## A crystal with a chosen longitudinal speed of sound among crystals of space group P3m1

This entry searches 12 crystals of space group P3m1 for a longitudinal speed of sound of 9.9 km/s within 0.2 km/s, calculating one candidate at a time by GFN1-xTB in tblite.

The mean atomic mass of each candidate is already known and is listed below.

| candidate | mean atomic mass (u) |
|---|---|
| AlGa5As5P | 65.10 |
| Ga3InP4 | 55.99 |
| Al6AsP5 | 32.64 |
| SiGe2Sn3 | 88.25 |
| Si7SnC8 | 25.71 |
| Ga2InBAs4 | 70.60 |
| GaAl3As4 | 56.29 |
| Al6As5P | 47.29 |
| SiGe4Sn | 72.89 |
| AlGaIn4P6 | 61.82 |
| SiC2 | 17.37 |
| Ga5In3P8 | 58.80 |

Among crystals of space group P3m1, a higher mean atomic mass has mostly gone with a lower longitudinal speed of sound in earlier results. I let this guide which candidate to try.

1. SiGe2Sn3 comes first and gives 4.3 km/s.
2. The result stays under the target, so the next candidate should have a lower mean atomic mass. For Al6As5P, with 47.29 u, I get 5.4 km/s.
3. To bring the value up I take SiC2, whose mean atomic mass of 17.37 u is lower. It yields 12.2 km/s.
4. From the last two results, a straight line points to a mean atomic mass of about 27.49 u. I take Si7SnC8, whose mean atomic mass of 25.71 u is the closest remaining, and get 10.0 km/s.

So this is the crystal the search was meant to find.